### Volume per atom of ZnPb3S4 (R-3m) as a function of pressure, and where it meets the target

Using MACE-MPA-0+D3(BJ) in MACE 0.3.16, I looked for the pressure that brings the volume per atom of ZnPb3S4 (R-3m) to 22.9 Å³, to within 0.1 Å³. Keep in mind that we can run it at 0, 0.5, 1 and 2 GPa, and at no other setting.

Starting at 0 GPa, the result was 23.2 Å³. Up to now the value is too high. It is known that pressure lowers the volume per atom. Following that, the search moves on to 1 GPa, where the result is 22.9 Å³. That meets the target within the tolerance, so there was no need to go further. In all, the search used two runs.